To find the biaxial strain in the (0001) plane that gives Co4Si3Ge (R3) a volume per atom of 11.005 Å³ (within 0.010 Å³), I ran a series of MACE-MPA-0 calculations in MACE. Of all the settings one might want, only -1, -0.5, 0, +0.5 and +1 % can actually be computed.

A first run at 0 % comes out at 11.134 Å³.

So far the result is too high, and because stretching a crystal usually gives it more volume, the search moves to −1 %. That run gives 11.001 Å³.

That falls within the tolerance around the target, which ends the search.

Between the runs, an interpolation gives about −0.970 % as the setting for exactly 11.005 Å³.